We search 9 crystals of space group R3c for a mean nearest-neighbour distance of 2.06 Å, within 0.02 Å, calculating one candidate at a time with r2SCAN in the unnamed plane-wave code.

The following list gives the known mean atomic mass for all candidates.

```
candidate	mean atomic mass (u)
KTaS3	63.25
ZnSnO3	46.42
CaTiO3	27.19
CrBiO3	61.79
LiNbO3	29.57
ZnGeO3	37.20
YInO3	50.34
Ag3SbS3	77.36
GaInC3N6	27.69
```

Within crystals of space group R3c, those with a higher mean atomic mass have in earlier results mostly shown a larger mean nearest-neighbour distance, so the mean atomic mass serves as a guide when choosing among the candidates.

For the first candidate, ZnSnO3, the calculation gives 2.00 Å. The value is too low. A higher mean atomic mass should help, so we take CrBiO3, whose mean atomic mass is 61.79 u, and obtain 2.05 Å. This is the crystal we were looking for, so the search ends here after two runs.